The question addressed here is at which biaxial strain in the (0001) plane the volume per atom of SiC (P6_3mc) reaches 10.80 Å³, within 0.04 Å³. It is answered by PBE calculations in VASP. The available runs are restricted to 0, +1.5, +3 and +4.5 %, and no intermediate settings can be computed.

At 0 %, the first calculation yields 10.50 Å³.

The current value is too low. It is known that stretching a crystal usually gives it more volume. The search therefore moves to +1.5 %, which yields 10.78 Å³. Since this is within the tolerance, the search terminates here, having required two runs.